Here the aim is to adjust the biaxial strain in the (0001) plane until the mean nearest-neighbour distance of TaSi5C6 (P3m1) comes within 0.001 Å of 1.962 Å. Each run is a calculation with GFN1-xTB in tblite 0.8.0. In the present case, a calculation can be run at 0, +1, +2 and +3 % only.

Our starting point is 0 %, which gives 1.939 Å. The value so far is too low. We know that stretching a crystal usually moves its atoms apart, so the next setting to try is +1 %. It gives 1.949 Å. Assuming a straight line through the two most recent points, we expect the target at about +2.3 %. The run at +2 %, the nearest available setting, gives 1.956 Å. If we draw a straight line through the last two runs, it meets the target at roughly +2.9 %. We therefore take the nearest available setting, +3 %, and obtain 1.962 Å. At +3 % we obtain 1.962 Å, which is within the tolerance. The search is complete after four runs.

Each run mentioned in this section appears in the table below, in chronological order.

\begin{tabular}{lr}
\hline
strain (\%) & mean nearest-neighbour distance (Å) \\
\hline
0 & 1.939 \\
1 & 1.949 \\
2 & 1.956 \\
3 & 1.962 \\
\hline
\end{tabular}